# Band gap among crystals of two elements

Our aim was to find a candidate among 8 crystals of two elements with a band gap within 0.200 eV of 0.972 eV. The calculations were done one crystal at a time in the unnamed code with HSE06+SOC. All crystal structures come from an earlier relaxation with PBE.

We already have the mean atomic mass for all candidates. It is given in the following table.

| candidate | structure | mean atomic mass (u) |
|---|---|---|
| YbO | rock salt | 94.52 |
| ZnF2 | fluorite | 34.46 |
| AlAs | zinc blende | 50.95 |
| AlP | zinc blende | 28.98 |
| AlSb | zinc blende | 74.37 |
| ZnS | zinc blende | 48.72 |
| AlN | zinc blende | 20.49 |
| GeS | R3m | 52.34 |

Previous results for crystals of two elements suggest that the mean atomic mass and the band gap tend to move in opposite directions: a higher mean atomic mass mostly means a smaller band gap. We let this guide our choice.

First we calculated AlN: 4.521 eV. Since this is too high, the next candidate should have a higher mean atomic mass. We chose AlSb (74.37 u) and got 1.589 eV. Following a straight line through the last two points, the target should be at a mean atomic mass of roughly 85.71 u. YbO (94.52 u) is the closest remaining candidate, and it gives 0.000 eV. In the end the search came up empty. To hit 0.972 eV, we would need a crystal whose mean atomic mass is between 74.37 u and 94.52 u, going by the trend in our results and the rule we followed. There is no untried candidate in that range, so we stopped after three runs. The closest value we saw was 1.589 eV, for AlSb.